At what biaxial strain in the (001) plane does WMoO6 (P2_1/m) reach a mean nearest-neighbour distance of 1.8071 Å, to within 0.0007 Å? Calculations with PET-MAD-S 1.6 in UPET answer this. The set of possible runs is fixed: 0, +1, +2 and +3 %.

The first run, at +1 %, gives 1.8059 Å. So far the result is too low, and we know that stretching a crystal usually moves its atoms apart. That points to +3 % as the next setting. It gives 1.8119 Å. Since the results at +1 % and +3 % bracket the target, we try +2 %, which lies between them, and get 1.8092 Å. Since +1 % and +2 % are next to each other among the settings and the target of 1.8071 Å lies between their results, there is nothing further to try. Neither is within the tolerance. The nearer result is 1.8059 Å, for +1 %, and a straight line between the two reaches the target at about +1.4 %.